The aim is to find the biaxial strain in the (10-10) plane at which Ti3V2Si3 (P6_3/mcm) has a mean nearest-neighbour distance of 2.5011 Å, to within 0.0020 Å. I use PET-OMAD-S in UPET 0.3.1. Runs are available at -3, -2, -1 and 0 % and at no other settings.

My first run is at 0 %. It gives 2.5136 Å. The value so far is too high. Since stretching a crystal usually moves its atoms apart, I moved to -1 %, which gives 2.5013 Å. It matches the target of 2.5011 Å within the tolerance. Search complete.